**Films that contain oxygen: a search by ionisation energy**

Which of these 10 films that contain oxygen has an ionisation energy of 3.129 eV, within 0.090 eV? We calculate the ionisation energy for one candidate at a time, using PBEsol in VASP.

Each candidate's mean nearest-neighbour distance is known from earlier calculations, as shown in this table:

\begin{tabular}{lrrr}
\hline
candidate & crystal structure & film & mean nearest-neighbour distance (Å) \\
\hline
ScIn3O6(0001) & – & 10 Å, Sc at the surface & 2.079 \\
LiTaO3(11-20) & R3c & 5.1 Å & 1.866 \\
In2Si2O7(110) & C2/m & 10.4 Å & 1.727 \\
Mg4ZnO5(110) & I4/mmm & 8.5 Å & 2.096 \\
MgCd2O3(11-20) & P3m1 & 3.4 Å & 1.968 \\
SrCeO3(11-20) & P3m1 & 3.8 Å & 2.146 \\
Mg5ZnO6(010) & Cmmm & 6.3 Å & 2.096 \\
MgO(110) & rock salt & 8.9 Å & 2.034 \\
Na2O(111) & antifluorite & 12.8 Å & 2.395 \\
YCoO3(11-20) & R-3c & 8.0 Å & 1.937 \\
\hline
\end{tabular}

Earlier results tell us something useful about films that contain oxygen: when the mean nearest-neighbour distance is larger, the ionisation energy is mostly lower. This guides which candidate we pick. First we calculate SrCeO3(11-20) and get an ionisation energy of 4.475 eV. The value is above the target. We move to a larger mean nearest-neighbour distance and pick Na2O(111), with 2.395 Å, which gives 3.098 eV. This crystal meets the target of 3.129 eV, so no more candidates need to be checked. In total the search took two runs.